Search among 14 crystals that contain hafnium for a maximum zone-centre phonon frequency without LO shift of 952 cm⁻¹, tolerance 30 cm⁻¹. Each candidate run separately with r2SCAN in the unnamed plane-wave code. The table lists the mean nearest-neighbour distance for each candidate. These values come from earlier calculations.

```
candidate	structure	mean nearest-neighbour distance (Å)
ZrHfTi2N4	Pmmm	2.1960
ZrHfN2	P-6m2	2.2740
BaHfTiSnO6	F-43m	2.1601
Hf3Sn	Fm-3m	3.0261
HfGeO4	C2/m	1.8344
HfSnSe4	Imma	2.6891
HfSi2SnO8	Cmmm	1.8374
ZrHf2NbN4	I-4m2	2.2297
HfTiO4	P2_1/c	1.9738
HfTi2Pb3O9	Cm	2.0098
Zr2HfCN2	I4/mmm	2.2893
Sr2HfTiO6	P4/mmm	2.1442
HfMoN	P3m1	2.1634
ZrHfNb2N4	P-6m2	2.2273
```

For crystals that contain hafnium, a larger mean nearest-neighbour distance mostly goes with a lower maximum zone-centre phonon frequency without LO shift. That is from earlier results. We use it to pick the next candidate. Run 1 is HfTiO4. Its maximum zone-centre phonon frequency without LO shift comes out at 808 cm⁻¹. Too low a result points to a smaller mean nearest-neighbour distance, and HfGeO4, at 1.8344 Å, is calculated next, yielding 936 cm⁻¹. This is the crystal we were looking for. The search ends.